Problem: find the biaxial strain in the (001) plane for which the calculated density of InP (zinc blende) lies within 0.004 g/cm³ of 4.555 g/cm³. Method: CHGNet 0.3.0, in the chgnet package. Only the following settings are available for runs: -3, -1.5, 0, +1.5 and +3 %.

The first run, at 0 %, gives 4.580 g/cm³. At this stage the value is too high. Physics helps with the next step: stretching a crystal usually lowers its density. We therefore choose +3 %, which gives 4.545 g/cm³. A straight line through the last two runs reaches the target at about +2.1 %. The nearest available setting is +1.5 %, which gives 4.554 g/cm³. The value falls within the tolerance, so no further runs are needed. In all, the search took three runs.